**Searching crystals that contain nickel for a chosen density**

Task: pick out, from 10 crystals that contain nickel, one with a density of 4.8 g/cm³ (within 0.3 g/cm³). The density comes from PBEsol runs in the unnamed plane-wave code, one crystal per run.

The mean atomic mass is already known for every candidate. It is listed below.

| candidate | structure | mean atomic mass (u) |
|---|---|---|
| Co2NiCu | Cm | 60.0 |
| Al2Ni | CdI2 type | 37.6 |
| SrNiSO2 | Cmcm | 42.1 |
| Ni2CuAu3Sn2 | Amm2 | 126.2 |
| TaAl3Co6Ni2 | Pmm2 | 61.1 |
| HfNi3 | R-3m | 88.6 |
| YCoNi | Imma | 68.8 |
| Ni3Sn2P2 | R-3m | 67.9 |
| Co3Ni3Mo2 | Pmmm | 68.1 |
| Co3Ni4Cu | P2/m | 59.4 |

Earlier work on crystals that contain nickel helps here. In those crystals, the density mostly rises as the mean atomic mass rises. So we pick candidates accordingly. The first candidate is TaAl3Co6Ni2. Its density comes out at 8.8 g/cm³. A lower mean atomic mass should bring the value down. So we try Al2Ni, at 37.6 u. The result is 4.6 g/cm³. This is the crystal we were looking for.